The task is to pick, from 13 crystals of three elements, a crystal with a band gap of 5.596 eV within 0.200 eV. We calculate the band gap with HSEsol in the unnamed code, one candidate at a time. Before these calculations, all structures were relaxed with PBEsol.

We already know the mean atomic mass of every candidate, as the table below shows.

| candidate | mean atomic mass (u) |
|---|---|
| K2MnF4 (I4/mmm) | 29.88 |
| ZnSnP2 (I-42d) | 61.51 |
| Mg5ZnSe6 (P4/mmm) | 55.06 |
| VTlO3 (Pbcm) | 60.66 |
| In2NiS4 (spinel) | 59.51 |
| Sc2AlN3 (P-3m1) | 26.49 |
| Zr4Sb4C (I4/mmm) | 95.99 |
| ScAlO3 (R-3c) | 23.99 |
| GaCuO2 (P3m1) | 41.32 |
| MgZnO2 (R-3m) | 30.42 |
| HfTiO4 (I-4m2) | 48.39 |
| NaLiSe2 (P3m1) | 46.97 |
| TiSiO4 (P2) | 23.32 |

Earlier results for crystals of three elements show that those with a higher mean atomic mass mostly have a smaller band gap. This guides the choice of the next candidate.

The first candidate is MgZnO2, and its band gap comes out as 4.010 eV. This is too low, so we turn to a crystal with a lower mean atomic mass: ScAlO3, with 23.99 u. It gives 5.732 eV. The result agrees with 5.596 eV within the tolerance, so this is the crystal that was sought.